The aim was to find the biaxial strain in the (0001) plane that brings the density of states near the Fermi level of YSc (WC type) to 2.046 states/eV per atom, within a tolerance of 0.004 states/eV per atom, on the basis of PBE calculations carried out in CP2K. Runs can be carried out only at -2.4, -1.2, 0, +1.2 and +2.4 %, with no intermediate settings.

Starting at 0 %, we obtain 2.020 states/eV per atom. The result lies below the target. Because the direction of change is not yet known, a second run at -2.4 % was performed, which gives 2.080 states/eV per atom.

From a straight line through the last two points, the target should lie at roughly -1.0 %. The run at -1.2 %, the nearest setting available, yields 2.048 states/eV per atom. This value is within the tolerance, so the search ends after three runs.